The question is which of 9 crystals of two elements reaches a mean nearest-neighbour distance of 2.556 Å, within 0.030 Å. I compute the candidates one by one with r2SCAN+D3(BJ) in GPAW 26.7.0. For all candidates, the mean atomic mass is known in advance:

| candidate | structure | mean atomic mass (u) |
|---|---|---|
| GaS | P-6m2 | 51 |
| HgS | zinc blende | 116 |
| GaN | rock salt | 42 |
| ZrCl4 | P2/c | 47 |
| TiTe2 | P6_3/mmc | 101 |
| BAs | wurtzite | 43 |
| HfTe2 | R-3m | 145 |
| HgI | CsCl type | 164 |
| CaC2 | I4/mmm | 21 |

I chose candidates with this in mind: among crystals of two elements, earlier results show that the mean nearest-neighbour distance is mostly larger where the mean atomic mass is higher.

The first candidate is CaC2, with a mean nearest-neighbour distance of 1.689 Å. That is too low, so I take a crystal with a higher mean atomic mass next: HgS, with 116 u. It gives 2.562 Å. So this crystal is the one I was looking for, found after two runs.